We searched for the pressure that brought the mean nearest-neighbour distance of HfO2 (fluorite) to 2.1854 Å, within 0.0010 Å, using MS2 calculations in GPAW. Runs were limited to 0, 4, 8 and 12 GPa, and the answer was sought among these settings only.

We started at 8 GPa, which gave 2.1660 Å. So far the value had been too low. It is established that pressure usually brings the atoms closer together, so 4 GPa was chosen for the next run, and it gave 2.1756 Å. A straight line through the last two runs reached the target at about -0.1 GPa. The nearest available setting was 0 GPa, which gave 2.1858 Å. With this result inside the tolerance, the search was complete after three runs.